Task: among 9 crystals of space group Pc, find one with a formation energy of -0.79 eV/atom ± 0.09 eV/atom. Candidates are calculated one by one with SevenNet-l3i5 in SevenNet 0.13.0. For reference, the volume per atom of each candidate, known from previous calculations, is tabulated here.

| candidate | volume per atom (Å³) |
|---|---|
| Nb2AsP | 17.0 |
| ScTaO4 | 11.3 |
| TaNbAsP | 16.9 |
| ZrGeO4 | 11.0 |
| AlGa3Sb4 | 29.7 |
| HfGeO4 | 10.7 |
| AlGa2BAs2N2 | 15.0 |
| Na2CaZrS4 | 21.8 |
| TiSnS4 | 19.8 |

Earlier results for crystals of space group Pc show that those with a larger volume per atom mostly have a higher formation energy. This trend, which holds for crystals of space group Pc, was used to guide the choice. Starting with TiSnS4, a formation energy of -0.63 eV/atom is obtained. The value exceeds the target. A smaller volume per atom is chosen, that of TaNbAsP (16.9 Å³), giving -0.79 eV/atom. This crystal is the one sought, and the search ends here.